Search over pressure for a chosen mean nearest-neighbour distance of Si3Ge5 (P3m1)

This search looks for the pressure at which the mean nearest-neighbour distance of Si3Ge5 (P3m1) hits 2.467 Å to within 0.001 Å, using GFN1-xTB as implemented in tblite. Only 0, 0.5, 1, 1.5 and 2 GPa are available as settings for a run.

A first calculation at 0 GPa yields 2.473 Å.

Our last value was too high, and since pressure usually brings the atoms closer together, we know where to look next. The run at 1 GPa gives 2.462 Å.

Fitting a straight line to the last two runs gives an estimate of about 0.55 GPa. We take 0.5 GPa, as close as we can get, and obtain 2.467 Å.

That is within the tolerance, so the search ends here.